## Screening crystals that contain sulfur for a target minimum direct gap

Among 10 crystals that contain sulfur, the search looks for one with a minimum direct gap of 2.7 eV, within 0.1 eV. Each candidate is calculated separately with r2SCAN in VASP. Before these calculations, all structures had been relaxed with PBEsol. For all candidates, the mean atomic mass is known beforehand:

```
candidate,structure,mean atomic mass (u)
Ga2CS,R3m,46
MgHg2Te2S,Imm2,119
Cd5SeS4,R3m,77
MgCdS2,R3m,50
Zn6Te3SeS2,P31m,77
CaMg2CdS4,Cm,41
Zr3HfS8,P-43m,59
TiSn3Se2S6,C2,63
BaAlS2F,P4/mmm,49
GaBSO2,Ima2,29
```

The choice of candidate follows a trend from earlier results for crystals that contain sulfur: where the mean atomic mass is higher, the minimum direct gap is mostly smaller.

First calculated is BaAlS2F. Its minimum direct gap comes out as 1.1 eV. To raise the result, the search moves to a lower mean atomic mass, choosing GaBSO2 (29 u). Its result is 2.8 eV. With this value inside the tolerance, the crystal is the one sought, and the workflow finishes after two runs.